Choosing one of the crystals that contain molybdenum by its elastic constant C11

The question here was which of the 15 crystals that contain molybdenum reaches an elastic constant C11 of 483.9 GPa to within 20.0 GPa. I used PET-OMat-S in UPET 0.3.1 and calculated the candidates one after the other. For each candidate, the mean nearest-neighbour distance is known from earlier calculations, as shown in the following table.

```
candidate  structure  mean nearest-neighbour distance (Å)
K2IrMoO6      P4/mmm                                 2.11
Hg6Mo          Fm-3m                                 3.05
Hf2WMo2C5       R-3m                                 2.22
MoSiGe          I4mm                                 2.64
Ti3Rh2Mo      P4/mmm                                 2.68
Ta2NbMo3      P4/mmm                                 2.80
Pt2WMo5        P-4m2                                 2.57
Al6CoCuMo       I4mm                                 2.48
TiMoN2          P312                                 2.15
CoNiMo2       P4/mmm                                 2.56
TiMo2N3        P-6m2                                 2.16
Al10WMo         P312                                 2.76
K2OsMoO6      P4/mmm                                 2.12
TiFe2Mo       P4/mmm                                 2.53
TaWMoN3           R3                                 2.20
```

I chose the next candidate based on earlier results for crystals that contain molybdenum, where a larger mean nearest-neighbour distance usually comes with a lower elastic constant C11.

The first candidate I calculated was Hg6Mo, and its elastic constant C11 came out as 102.1 GPa. Since the result was below the target, I moved to a smaller mean nearest-neighbour distance and tried Hf2WMo2C5 (2.22 Å), which gave 490.6 GPa. I took this crystal as the answer, having made two runs.